The question is which strain along [0001] under uniaxial stress gives Mg2SeS (P3m1) a band gap of 2.76 eV, within 0.01 eV. Runs at several settings with PBEsol in VASP 6.6.1 answer it. For reference, the available settings are -1, 0, +1 and +2 %, and no others.

At 0 %, the first calculation yields 2.74 eV. This is too low. One run does not show which way to go, so a second run is made at +2 %. It gives 2.62 eV. Since the change went away from the target, the next setting is −1 %, in the other direction. It yields 2.79 eV. The search stops here with no setting found. The target of 2.76 eV falls between the results for the neighbouring settings −1 % and 0 %, but both miss the tolerance. The closest result is 2.74 eV, for 0 %. Between them, a straight line reaches the target at about −0.4 %.